### Crystals of space group Imm2: selection by density of states near the Fermi level

The aim is to find which of 16 crystals of space group Imm2 has a density of states near the Fermi level of 0.41 states/eV per atom, within 0.04 states/eV per atom. The density of states near the Fermi level is calculated with revTPSS in VASP, one candidate at a time. The crystal structures were relaxed beforehand with a different method, PBEsol. The mean atomic mass of each candidate is already known and is listed in the table below.

| candidate | mean atomic mass (u) |
|---|---|
| Nb2PbS | 106 |
| PtRu3 | 125 |
| PtRh3 | 126 |
| BaSrRu2O6 | 52 |
| RbLaCuO3 | 56 |
| Nb2SnS | 84 |
| Si2Ge3C | 48 |
| ZrHf2Ti2N5 | 61 |
| CoAg3 | 96 |
| Ge2Sn3C | 86 |
| Hf2Ti2TaN5 | 70 |
| CoRu3 | 91 |
| FeCoPt | 103 |
| BaSrCuO3 | 56 |
| K2OsBr2Cl4 | 63 |
| Al3Co | 35 |

In earlier results for crystals of space group Imm2, those with a higher mean atomic mass mostly had a higher density of states near the Fermi level. The search relies on this trend when choosing candidates.

The first candidate is CoAg3, whose density of states near the Fermi level comes out as 0.62 states/eV per atom.

Because the last result is too high, the search moves to a crystal with a lower mean atomic mass, namely Nb2SnS (84 u). The result is 0.41 states/eV per atom.

That result is within the tolerance, so this is the crystal that was sought.